Calculations with PBEsol in GPAW 26.7.0 determine the thickness of a film with (001) faces at which the mean nearest-neighbour distance of ZnCu2 (Cmcm) comes to 2.5190 Å, within 0.0002 Å. Calculations are available only at 3.7, 5.5, 7.4 and 9.2 Å.

At 3.7 Å, the first result is 2.4925 Å.

With the first run at an extreme setting giving too low a value, the search can continue on one side only. It continues with 5.5 Å, which gives 2.5166 Å.

The last step fell short in the right direction, so 7.4 Å, further on, comes next: 2.5185 Å.

The change went the right way but not far enough. At 9.2 Å, further on, the result is 2.5190 Å.

This meets the target within the tolerance, and no further runs are needed.